## Computational search for a given effective electron mass in crystals that contain magnesium

Among 12 crystals that contain magnesium, one with an effective electron mass of 0.213 mₑ, within 0.010 mₑ, is sought. The effective electron mass is calculated for one candidate at a time at the PBEsol+D3 level with SIESTA 5.4.2. For each candidate, the minimum direct gap obtained in earlier calculations is summarised in the table below.

```json
[
  {"candidate": "MgCd2S3 (P3m1)", "minimum direct gap (eV)": 1.7},
  {"candidate": "MgGeN2 (R-3m)", "minimum direct gap (eV)": 2.7},
  {"candidate": "MgZnCdS3 (P3m1)", "minimum direct gap (eV)": 1.9},
  {"candidate": "MgB2Cl8 (P-3m1)", "minimum direct gap (eV)": 3.3},
  {"candidate": "Mg2HgSe2S (I-4m2)", "minimum direct gap (eV)": 1.3},
  {"candidate": "MgZn4SeS4 (R3m)", "minimum direct gap (eV)": 1.9},
  {"candidate": "Mg2AlCuSe4 (I-42m)", "minimum direct gap (eV)": 1.6},
  {"candidate": "MgCd2Se3 (P3m1)", "minimum direct gap (eV)": 1.2},
  {"candidate": "MgS (P6_3mc)", "minimum direct gap (eV)": 3.5},
  {"candidate": "SrMgSe2 (R-3m)", "minimum direct gap (eV)": 2.4},
  {"candidate": "MgZnI4 (P2/m)", "minimum direct gap (eV)": 2.6},
  {"candidate": "Mg3Te2S (I-4m2)", "minimum direct gap (eV)": 2.3}
]
```

The choice of candidates is guided by earlier results for crystals that contain magnesium, in which those with a larger minimum direct gap mostly show a larger effective electron mass. MgZnI4 is calculated first and gives 0.457 mₑ. The result lies above the target, and the next candidate is therefore MgCd2S3, whose minimum direct gap is smaller at 1.7 eV. A value of 0.167 mₑ is obtained. The value falls short of the target, so a candidate with a larger minimum direct gap is chosen. For MgZnCdS3 (1.9 eV), 0.174 mₑ is obtained. The result lies below the target, and the next candidate is therefore Mg3Te2S, whose minimum direct gap is larger at 2.3 eV. A value of 0.217 mₑ is obtained. With this value, the target of 0.213 mₑ is reached, and this crystal was taken as the answer after four runs.